How to search crystals of four elements for a target density

Which of these 10 crystals of four elements has a density of 5.129 g/cm³, to within 0.100 g/cm³? To find out, we calculate the density for one candidate at a time, using PBEsol+D3(BJ) in GPAW 26.7.0. For each candidate, the mean atomic mass is already available. The table below lists it.

```
candidate           mean atomic mass (u)
In2BAsP2 (P3m1)                       63
Al4SbAsP2 (Amm2)                      46
Al4GaInAs6 (C222)                     62
Zn2HgTe2Se (I-4m2)                   111
Al2Ga2AsP3 (Amm2)                     45
CsBa2PI2 (P-6m2)                     115
Mg2HgTe2Se (I-4m2)                    97
Li2Ga2TeS3 (C2)                       47
Ga2Cu2TeS3 (C2)                       61
Ga2Au2TeS3 (C2)                       95
```

Let us use what is already known about crystals of four elements. For these crystals, earlier results show that a higher mean atomic mass mostly comes with a higher density, and this helps us decide which candidate to try.

We start with Al4SbAsP2, whose density comes out as 3.383 g/cm³. Since the value is too low, a crystal with a higher mean atomic mass is chosen next. This is Ga2Au2TeS3, with 95 u, and it gives 7.160 g/cm³. A straight line through the last two results puts the target at a mean atomic mass of about 69 u. Of the candidates left, In2BAsP2 comes nearest, with 63 u, and it gives 5.036 g/cm³. This lies close enough to 5.129 g/cm³, so the search ends with this crystal after three runs.